Consider Si7Ge (R3m). Calculations with Tersoff in LAMMPS 22 Jul 2025 are used to find the biaxial strain in the (0001) plane at which its volume per atom equals 19.8 Å³, to within 0.1 Å³. The setting cannot be varied freely here, because results can be obtained at -2, -1, 0, +1 and +2 % and at no other values.

We begin at 0 % and obtain 20.3 Å³. So far the value is too high. Since stretching a crystal usually gives it more volume, the next setting should lie on the side that corrects this, and we therefore try -1 %, which gives 20.0 Å³. A linear estimate from the last two points puts the target at roughly -1.7 %, so the next run is at -2 %, the nearest setting we can use. It yields 19.7 Å³. Since this is close enough to the target of 19.8 Å³, no further runs are needed.